The target for Ge2TeSe (Cm) is an in-plane stress of 0.66 GPa, within 0.10 GPa. The setting to find is the biaxial strain in the (010) plane, and r2SCAN calculations in VASP 6.6.1 are used for it. The choice is limited to -2, -1, +1 and +2 %. Settings in between can't be run.

The first run, at +2 %, gives 1.24 GPa. The value so far is too high. Since more stretching needs more tensile stress, the next setting to try is +1 %. It gives 0.66 GPa. That is within the tolerance, so the search stops here.